Using LAMMPS with EAM, we search for the share of Cu replaced by Ag at which the volume per atom of AlCu5 (P2/m) equals 16.965 Å³, allowing 0.200 Å³. Runs can be performed at 0, 20, 80 and 100 %, but not at any intermediate setting.

Starting at 0 %, we obtain 12.644 Å³.

The first run used an end setting of the range and gave a value that is too low, so only settings on one side remain. We therefore continue with 20 %, which gives 13.818 Å³.

A linear estimate from the last two results points to about 74 %, so we run at 80 % and obtain 16.201 Å³.

By a linear estimate the target lies near 99 %. The nearest setting we can use is 100 %, which gives 16.920 Å³.

That result meets the target of 16.965 Å³ within the tolerance, and we stop after four runs.